Finding the strain along [010] under uniaxial stress that gives Y6ScGaN8 (C2/m) a chosen uniaxial stress

At what strain along [010] under uniaxial stress does the uniaxial stress of Y6ScGaN8 (C2/m) come to 6.706 GPa, within 0.800 GPa? To answer this, we carried out PET-OMat-S+D3(BJ) calculations with UPET 0.3.1. Runs could be performed only at -3, -1.5, +1.5 and +3 %.

A first run at -3 % gives -9.231 GPa. Our value is too low. We know that more stretching needs more tensile stress, so the next setting to try is -1.5 %, and it yields -4.359 GPa. A straight line through the last two runs reaches the target at about +1.9 %. The nearest available setting is +1.5 %, which gives 3.840 GPa. Fitting a straight line to the last two points gives an estimate of about +2.5 %. The next run is at the nearest available setting, +3 %, and gives 6.987 GPa. The result falls within the tolerance, which completes the search after four runs.